# Selecting among crystals that contain gallium by band gap

Using RPBE in GPAW, the band gap was computed candidate by candidate to find, among 10 crystals that contain gallium, one at 0.628 eV within 0.070 eV. The geometries were taken from an earlier relaxation with PBE.

The table below gives the known mean atomic mass of each candidate.

| candidate | structure | mean atomic mass (u) |
|---|---|---|
| GaInAsN | R3m | 68.4 |
| Ga4Bi3P | P-43m | 117.1 |
| Ga3BiSbP | Imm2 | 95.1 |
| YScGaInN4 | Pmm2 | 46.8 |
| Ga5As2P3 | R3m | 59.1 |
| YGaSb2 | P3m1 | 100.5 |
| AlGa2InO6 | Cm | 37.7 |
| GaInP2 | P-4m2 | 61.6 |
| Ga4In2SbAs4P | Pm | 80.1 |
| GaAs | zinc blende | 72.3 |

Among crystals that contain gallium, a higher mean atomic mass had mostly gone with a smaller band gap in earlier results, and this was used to select the next candidate. The first candidate was Ga5As2P3, with a calculated band gap of 0.943 eV. Since the value exceeded the target, the next candidate was chosen with a higher mean atomic mass. The calculation for GaInAsN (68.4 u) yielded 0.000 eV. From a straight line through the two latest results, the target was expected near a mean atomic mass of 62.2 u. We therefore calculated GaInP2 (P-4m2), with 61.6 u, and obtained 0.905 eV. The search terminated after three runs without identifying the wanted crystal. Its mean atomic mass was constrained by the results and the guiding rule to lie between 61.6 u and 68.4 u, yet the untried candidates all lay outside this range. The result closest to it was 0.905 eV, obtained for GaInP2 (P-4m2).